## Screening crystals that contain tellurium by band gap

Which of 13 crystals that contain tellurium has a band gap of 1.87 eV, within 0.10 eV? The band gap is calculated for one candidate at a time, with r2SCANh in VASP. The geometry was not relaxed here. That step used PBEsol beforehand.

The table lists the known mean atomic mass of each candidate:

| candidate | structure | mean atomic mass (u) |
|---|---|---|
| Zn2Pb2TeSe2S | P3m1 | 107.8 |
| TeH2O3 | P1 | 29.6 |
| MgScTe2I | I-4m2 | 90.3 |
| Mg8Cd2TeSeS8 | Pm | 44.1 |
| HgTe | zinc blende | 164.1 |
| Li2HgSiTeSe3 | Cm | 75.9 |
| Na2Te | antifluorite | 57.9 |
| PbPTe3 | P2_1/c | 124.2 |
| Rb2Te | antifluorite | 99.5 |
| BaTeO3 | P2_1/m | 62.6 |
| ZrTeO4 | Cmmm | 47.1 |
| Mg5Cd2Hg3TeSeS8 | Pm | 70.6 |
| HgCdTe2 | Cm | 142.1 |

Among crystals that contain tellurium, a higher mean atomic mass mostly goes with a smaller band gap. Earlier results show this. We use it to pick the next candidate.

For ZrTeO4, the first candidate, the calculation gives 2.04 eV. Too high. We move to a higher mean atomic mass and pick BaTeO3 (62.6 u). The result is 3.62 eV. The result for BaTeO3 moved away from the target. The rule of thumb failed here. Mean atomic mass is not all that counts. The search goes on. We need a lower result, so we take PbPTe3, with a higher mean atomic mass of 124.2 u. The calculation gives 1.14 eV. Next comes a linear estimate: a mean atomic mass of about 106.1 u. That points to Zn2Pb2TeSe2S, whose mean atomic mass is 107.8 u. It gives 1.18 eV. That is too low. So a crystal with a lower mean atomic mass comes next: MgScTe2I, whose mean atomic mass is 90.3 u. It gives 1.78 eV. That is close enough to 1.87 eV. The search ends after five runs.